# Finding the biaxial strain in the (110) plane that gives Sr2GaSbO6 (Fm-3m) the wanted density

The goal is a density of 6.252 g/cm³, within 0.010 g/cm³, for Sr2GaSbO6 (Fm-3m). The setting to adjust is the biaxial strain in the (110) plane, and each run uses PET-MAD-S 1.6+D3(BJ) in UPET. The settings that can be run are -1, 0, +1 and +2 %, and nothing in between.

Starting at 0 %, the result is 6.341 g/cm³. So far the result is too high, and it is known that stretching a crystal usually lowers its density. The search therefore continues with +2 % and obtains 6.164 g/cm³. Drawing a straight line through the last two results gives an estimate of about +1.0 %. We run at +1 %, the nearest available setting, and get 6.252 g/cm³. That is close enough to 6.252 g/cm³ to lie within the tolerance, so the search stops after three runs.